Share of Ag replaced by Pd needed to reach a target volume per atom in CoAg (R-3m)

At which share of Ag replaced by Pd does the volume per atom of CoAg (R-3m) reach 12.7 Å³, within 0.1 Å³? This is answered here by calculations with PBEsol in VASP. The runs were limited to 0, 25, 50, 75 and 100 %, and any answer has to be chosen from among these settings.

Run one is made at 50 %. It gives 13.2 Å³. Too high so far. A second point is needed to see the direction, and the run at 0 % gives 13.7 Å³. A linear estimate from the last two results puts the target near 100 %. We run the closest available setting, 100 %, and obtain 12.7 Å³. This is close enough to 12.7 Å³ to stop, after three runs in total.